The question is which of 10 crystals of four elements has a minimum direct gap of 2.054 eV, within 0.100 eV. The minimum direct gap is calculated for one candidate at a time with r2SCAN in VASP.

The table below lists the volume per atom for each candidate, taken from earlier calculations.

| candidate | volume per atom (Å³) |
|---|---|
| Li2ZrWO6 (R3) | 10.7 |
| Al4In2P5N (Cm) | 20.2 |
| ZrHfPb2O6 (R3m) | 14.5 |
| CuAuRe2O8 (I-4) | 13.1 |
| Mg2ZnCdSe4 (Cm) | 25.9 |
| LaYAl2O6 (P2_1/c) | 13.2 |
| BaSrSb2O6 (Cm) | 14.8 |
| Ga3AsP2O12 (C2) | 13.2 |
| BaHfN2O8 (P-3m1) | 13.3 |
| SrCa2PN (P4/mmm) | 22.6 |

Since earlier results for crystals of four elements show that a larger volume per atom mostly comes with a smaller minimum direct gap, that relation is used to decide which candidate to try.

ZrHfPb2O6 was calculated first and gives a minimum direct gap of 3.518 eV. Being too high, this calls for a candidate with a volume per atom that is larger. Al4In2P5N, at 20.2 Å³, gives 0.313 eV. The value falls short, so the next choice is BaSrSb2O6, whose volume per atom of 14.8 Å³ is smaller. Its result is 2.033 eV. The result for BaSrSb2O6 is 2.033 eV, close enough to 2.054 eV, so the search stops there after three runs.